For CsPbI2Br (P4/mmm), the pressure is sought at which the lattice parameter a equals 6.30 Å within 0.02 Å. All runs use PET-MAD-S 1.6 in UPET 0.3.1. The data cover the settings 0, 1, 2 and 4 GPa and no others.

A first calculation at 1 GPa returns 6.25 Å. So far the result is too low, and pressure usually shortens the lattice parameters. The search therefore moves to 0 GPa, which gives 6.37 Å. Settings 0 GPa and 1 GPa sit next to each other, and their results enclose 6.30 Å without either falling within the tolerance. Closest is 1 GPa, giving 6.25 Å. A linear estimate puts the target at about 0.6 GPa.